## Tuning the volume per atom of Si2GeO6 (C2) by biaxial strain in the (001) plane

For Si2GeO6 (C2), the volume per atom should reach 12.933 Å³, give or take 0.020 Å³. The setting varied is the biaxial strain in the (001) plane, and each run uses r2SCAN in GPAW 26.7.0. Runs are available only at the following settings: 0, +0.8, +1.6 and +2.4 %.

A first run at +1.6 % yields 13.257 Å³.

Going to +0.8 % is the natural next step, because the value is too high and stretching a crystal usually gives it more volume. The run at +0.8 % gives 13.091 Å³.

A linear estimate based on the last two runs suggests +0.04 %. Since 0 % is the nearest setting available, that is where the next run goes. It gives 12.925 Å³.

That is within the tolerance, so the search ends here.